We look for a crystal with an electron affinity of 3.308 eV, within 0.100 eV, among 11 films with (11-20) faces that contain oxygen. Each candidate is calculated separately with WC, using SIESTA 5.4.2. Before these calculations, all structures were relaxed with PBE. Previous calculations supply the band gap of all candidates, as shown in the table below.

| candidate | crystal structure | film | band gap (eV) |
|---|---|---|---|
| Li2TaNbO6(11-20) | R-3 | 5.2 Å | 3.5 |
| YAlO3(11-20) | R-3c | 10.6 Å | 4.0 |
| Mg3ZnO4(11-20) | P3m1 | 8.2 Å | 2.4 |
| LiNbO3(11-20) | R3c | 10.4 Å | 3.0 |
| In2CO(11-20) | R3m | 3.7 Å | 0.5 |
| MgZn2HgO4(11-20) | P3m1 | 8.4 Å | 0.8 |
| La2LuYO6(11-20) | P3m1 | 5.7 Å | 3.0 |
| AlInCdO4(11-20) | R3m | 5.0 Å | 0.8 |
| ZnAlInO4(11-20) | R3m | 8.2 Å | 1.7 |
| KCaCO3F(11-20) | P-6m2 | 10.3 Å | 4.4 |
| MgZnO2(11-20) | P3m1 | 6.6 Å | 2.3 |

Earlier results for films with (11-20) faces that contain oxygen show that those with a larger band gap mostly have a smaller electron affinity. This trend guides the choice of the next candidate.

The search starts with AlInCdO4(11-20). Its calculated electron affinity is 4.766 eV. To bring the value down toward the target, we move to a larger band gap with MgZnO2(11-20), whose band gap is 2.3 eV. Its result is 3.303 eV. This is the crystal the search was looking for, so no further candidates need to be checked.